**Elastic constant C11 of crystals that contain antimony: selection of a candidate**

This section searches 12 crystals that contain antimony for an elastic constant C11 of 42.0 GPa, with a tolerance of 2.0 GPa. The elastic constant C11 of each candidate is computed in turn with UPET at the PET-MAD-S 1.6 level.

From earlier calculations, the volume per atom of each candidate is known. The values are given in the following table.

```
candidate    structure  volume per atom (Å³)
Al3SbP2           P3m1                 23.27
BaSn2Sb2         P-3m1                 35.50
Al2GaSbP2         P3m1                 23.09
Al2In3Sb4P         R3m                 30.74
Ag4SbAs           P4mm                 19.70
LiCu2SbS4        I-42m                 20.11
AlIn3Sb2As2        R3m                 30.06
GaInB2Sb2P2       P3m1                 20.43
La3Pt3Sb4        I-43d                 25.16
ZnSiSb2          I-42d                 27.46
CaPb2SbP          P3m1                 31.15
GaInSbAs           R3m                 28.81
```

Among crystals that contain antimony, a larger volume per atom has mostly gone together with a lower elastic constant C11 in earlier results, and the choice was made accordingly.

The first candidate is LiCu2SbS4, with an elastic constant C11 of 72.8 GPa. The value is above the target, and La3Pt3Sb4, with a larger volume per atom of 25.16 Å³, is tried next. It gives 107.3 GPa. Contrary to the rule of thumb, La3Pt3Sb4 gives a value further from the target, so volume per atom is not the only factor. Because the result is too high, CaPb2SbP is calculated next, as its volume per atom of 31.15 Å³ is larger. It gives 62.2 GPa. A straight line through the last two results puts the target at a volume per atom of about 33.83 Å³. Of the candidates left, BaSn2Sb2 comes nearest, with 35.50 Å³, and it gives 42.6 GPa. The search ends here, as this crystal fits the target. In total, four runs were made.